### On finding a specified shear modulus among crystals of space group Cm that contain carbon

Among 9 crystals of space group Cm that contain carbon, we seek a crystal whose shear modulus equals 35 GPa to within 4 GPa. Candidates are calculated one after the other with GFN1-xTB, using tblite. Earlier calculations provide the mean nearest-neighbour distance for all candidates. These values are collected below.

| candidate | mean nearest-neighbour distance (Å) |
|---|---|
| Si5Ge4SnC2 | 2.156 |
| TaSi3Ge3C | 2.137 |
| HfTi5C3N3 | 2.071 |
| HfTaSi8C10 | 1.941 |
| Si5PbC6 | 1.942 |
| TaSi4C5 | 1.941 |
| Si4SnC5 | 1.925 |
| Si3PbC4 | 1.958 |
| Ti5WC3 | 2.082 |

Earlier results for crystals of space group Cm that contain carbon show that those with a larger mean nearest-neighbour distance mostly have a lower shear modulus. This guides the choice of the next candidate.

For TaSi4C5, the first candidate, the calculation gives 85 GPa.

Being above the target, the result points to a crystal with a larger mean nearest-neighbour distance. For TaSi3Ge3C, with 2.137 Å, the calculation gives 20 GPa.

A straight line through the last two results places the target at a mean nearest-neighbour distance of about 2.092 Å. Of the remaining candidates, Ti5WC3 comes nearest (2.082 Å), and it gives 84 GPa.

The search ends without a match. Judging by the results so far and by the rule that guided the search, the wanted crystal should have a mean nearest-neighbour distance between 2.082 Å and 2.137 Å, yet none of the untried candidates falls in that interval. The closest result was that of TaSi3Ge3C, at 20 GPa.